At which biaxial strain in the (001) plane does the volume per atom of KMgH3 (cubic perovskite) come to 12.843 Å³, within 0.020 Å³? This is found out here by a series of calculations with PBEsol, carried out in VASP. For this question, the settings at which runs can be carried out are -0.75, 0, +0.75 and +1.5 %, and no others.

To begin with, a calculation is made at 0 %. It gives 12.560 Å³. The result obtained so far is too low. This can be corrected by using the fact that stretching a crystal usually gives it more volume. On that basis +0.75 % is chosen, giving 12.700 Å³.

By a linear estimate through the last two points, about +1.52 % would be needed. The run is therefore made at +1.5 %, the nearest available setting, and gives 12.841 Å³. The required accuracy has been reached, and the search is finished with three runs.